We determine, with PBE+D3 in GPAW, the share of Hg replaced by Zn at which HgS (zinc blende) attains a band gap of 0.561 eV to within 0.100 eV. The accessible settings are restricted to 0, 25, 50, 75 and 100 %.

A first calculation at 75 % yields 1.346 eV. A second point is needed, as the value is too high and its trend unknown. At 50 %, it is 0.599 eV. This is within tolerance, and the search ends.